Which of 11 crystals that contain zirconium reaches a formation energy of -2.776 eV/atom, to within 0.090 eV/atom? Candidates are calculated in turn with r2SCAN in the unnamed code. Values of the mean nearest-neighbour distance, known from earlier calculations, are given for each candidate in the table below.

| candidate | structure | mean nearest-neighbour distance (Å) |
|---|---|---|
| Zr3Al3NiCu2 | P-62m | 2.571 |
| CaZr2PbO6 | I-42m | 2.184 |
| Ca3ZrHf2N6 | C2/m | 2.298 |
| ZrHf3Mo2N6 | R3 | 2.242 |
| Ba2ZrNbO6 | Fm-3m | 2.224 |
| BaZrTi2O7 | Imma | 2.018 |
| Zr3TaC4 | Pm-3m | 2.320 |
| ZrHfSiGeO8 | Pmmm | 1.917 |
| ZrTi2Pb3O9 | Pm | 2.014 |
| Sr2ZrHfO6 | Fm-3m | 2.233 |
| Sr3ZrRuO7 | I4mm | 2.148 |

Earlier results for crystals that contain zirconium show that those with a larger mean nearest-neighbour distance mostly have a higher formation energy, and this guides the choice of candidates.

1. First, ZrTi2Pb3O9 is calculated, giving a formation energy of -2.594 eV/atom.
2. This is too high, so a crystal with a smaller mean nearest-neighbour distance is next: ZrHfSiGeO8, with 1.917 Å. It gives -2.805 eV/atom.

With this result the crystal sought is found, and no further candidates are examined.